### Finding the biaxial strain in the (001) plane that gives Si3GeO8 (Cmmm) a chosen band gap

This search uses TPSS in VASP to find the biaxial strain in the (001) plane at which Si3GeO8 (Cmmm) reaches a band gap of 3.92 eV within 0.02 eV. Only a fixed set of settings is available for the runs, namely -1.6, -0.8, 0, +0.8 and +1.6 %.

We begin at +1.6 % and obtain 3.60 eV. With the starting setting at one extreme and its result too low, the remaining options all lay in one direction. Following that direction, 0 % was run next and gave 3.78 eV. A straight line through the last two runs reaches the target at about −1.24 %. The nearest available setting is −1.6 %, which gives 3.98 eV. A linear estimate from the last two runs puts the target at roughly −1.12 %. The nearest setting available is −0.8 %, and the run there yields 3.88 eV. Here the search stops without success. Settings −1.6 % and −0.8 % sit next to each other, and their results fall on either side of 3.92 eV, but neither is close enough. The nearer one is −0.8 %, which gave 3.88 eV. Drawing a straight line between the two results puts the target at roughly −1.12 %.

The next table gathers the runs from this section in the sequence in which they were done.

\begin{tabular}{lr}
\hline
strain (\%) & band gap (eV) \\
\hline
1.6 & 3.60 \\
0 & 3.78 \\
-1.6 & 3.98 \\
-0.8 & 3.88 \\
\hline
\end{tabular}